At which biaxial strain in the (001) plane does the band gap of Na6AsPSe8 (P-4) reach 1.48 eV, within 0.01 eV? Calculations with mBJ in VASP 6.6.1 answer this. The crystal structures were relaxed beforehand with a different method, PBEsol. The choice of setting is limited to -1.5, -0.75, 0, +0.75 and +1.5 %.

First run: +1.5 %. Result: 1.51 eV. The first value was too high, and it came from an end setting. Only one direction is open. The next run uses 0 % and gives 1.48 eV. This meets the target 1.48 eV. No further runs are needed.